This section searches 8 crystals that contain gallium for one with a minimum direct gap of 4.61 eV, to within 0.09 eV. Candidates are calculated one at a time with TASK in GPAW 26.7.0. The crystal structures were not relaxed with the method used for the properties but, in a preceding step, with PBEsol. The known values of the mean atomic mass for the candidates are collected in the following table.

| candidate | structure | mean atomic mass (u) |
|---|---|---|
| Al2GaN3 | I-4m2 | 28 |
| SrGa2As2 | P2_1/c | 75 |
| AlGa5N6 | P3m1 | 38 |
| GaP | wurtzite | 50 |
| AlGa5As6 | P3m1 | 69 |
| Ga2O3 | C2/m | 37 |
| GaInAs2 | P-4m2 | 84 |
| AlGaInP3 | P3m1 | 51 |

Earlier results suggest a useful rule for crystals that contain gallium: where the mean atomic mass is higher, the minimum direct gap is mostly smaller. The search followed this rule in choosing candidates.

The search begins with GaP, for which the calculation gives 2.35 eV.

Since the result lies below the target, the next candidate should have a lower mean atomic mass. This is Al2GaN3, with 28 u, and its calculation gives 4.61 eV.

Since this lies within the tolerance, the crystal in question is the one sought, and the search stops after two runs.